Which of 10 crystals that contain zinc has a Young's modulus of 101.2 GPa, within 5.0 GPa? We calculate the Young's modulus for one candidate at a time, using MACE-MPA-0 in MACE 0.3.16.

Below is the volume per atom of each candidate. These numbers are from earlier calculations.

```
candidate,structure,volume per atom (Å³)
YZn2Cu,Heusler,17.66
BaLaZn2Ge2,P-6m2,25.73
Zn2AlGa2InO8,Pm,11.37
ZnCl2,I-42d,29.71
Zn3TeO2,Cmc2_1,16.34
ZnGeSe3,R-3,25.13
Zn5Pt3,Pmm2,14.74
ZnNi12Ge3,Im-3m,11.40
CaZn4Cu,Cmmm,17.27
Zn2HgSeS2,P3m1,23.39
```

For crystals that contain zinc, earlier results show that the volume per atom and the Young's modulus mostly move in opposite ways. So a larger volume per atom points to a lower Young's modulus. I chose candidates with this in mind.

The first candidate is CaZn4Cu. Its Young's modulus comes out as 85.9 GPa.

The result is below the target. The next candidate should have a smaller volume per atom. We choose Zn3TeO2, at 16.34 Å³. It gives 73.4 GPa.

With Zn3TeO2, we got further from the target. This does not fit the rule of thumb. The volume per atom is only part of the story. The search continues. Since the result is too low, we look for a smaller volume per atom. ZnNi12Ge3 has 11.40 Å³. Its result is 201.2 GPa.

A straight line through the last two results puts the target at a volume per atom of about 15.27 Å³. Of the crystals left, Zn5Pt3 comes closest, at 14.74 Å³. It gives 102.3 GPa.

This result is within the tolerance, so the search is over. This is the crystal we wanted.